Among 11 crystals of three elements, the aim is to find one with a maximum zone-centre phonon frequency without LO shift of 161.3 cm⁻¹, within 20.0 cm⁻¹, calculating one candidate at a time with MACE-MPA-0 in MACE.

Listed in the following table is the mean nearest-neighbour distance of each candidate, as obtained in earlier calculations.

| candidate | mean nearest-neighbour distance (Å) |
|---|---|
| Li4HgP2 (R-3m) | 2.512 |
| Mg7MnAs4 (P-42m) | 2.643 |
| In2Ni2Au (P3m1) | 2.614 |
| NaBiO3 (R3c) | 2.162 |
| AlCoMo (P31m) | 2.450 |
| LuAuO2 (P6_3/mmc) | 2.085 |
| InPt2Ir (P4/mmm) | 2.838 |
| TiNiSi (P-62m) | 2.427 |
| Ti3CN2 (Immm) | 2.123 |
| Ti2CuRu (P4/mmm) | 2.656 |
| CaAg4As2 (R-3m) | 2.772 |

Within crystals of three elements, earlier results show that the maximum zone-centre phonon frequency without LO shift is mostly lower where the mean nearest-neighbour distance is larger. This tendency guides the selection.

First, NaBiO3 is calculated, giving a maximum zone-centre phonon frequency without LO shift of 647.9 cm⁻¹. With the value too high, CaAg4As2 follows, having a larger mean nearest-neighbour distance of 2.772 Å. It gives 147.2 cm⁻¹. CaAg4As2 meets the target with 147.2 cm⁻¹, after two runs.